Screening of crystals that contain cobalt for a wanted net spin moment per atom

A net spin moment per atom of 1.2 μB, to within 0.1 μB, is the aim of a search among 11 crystals that contain cobalt. Candidates are calculated one at a time with LDA in GPAW. Structures relaxed previously with PBE were used for these calculations.

The candidates are listed below together with their density of states near the Fermi level, taken from earlier calculations.

```
candidate	structure	DOS within 0.2 eV of the Fermi level (states/eV per atom)
CoNi3B2	Fmm2	0.763
CoGe	CsCl type	0.888
MnCoNiPt	Pmmm	1.402
AlCo2Cu	P-6m2	1.315
FeCo2NiB4	Pm	0.336
AlCo	Pmm2	0.966
Co2CuRu	P-6m2	1.016
CaCo2As2	I4/mmm	0.647
MgCo4Ge	P-6m2	1.696
Fe2CoNi3Pd2	Pmm2	0.794
CoAuC2	Amm2	1.050
```

Earlier results for crystals that contain cobalt show that a higher density of states near the Fermi level mostly goes with a larger net spin moment per atom. This is used to guide the choice.

For FeCo2NiB4, taken first, the net spin moment per atom is found to be 0.0 μB. This is too low, so a crystal with a higher density of states near the Fermi level is taken next: MnCoNiPt, with 1.402 states/eV per atom. It gives 1.2 μB. The target value of 1.2 μB is reached with this crystal, after two runs in total.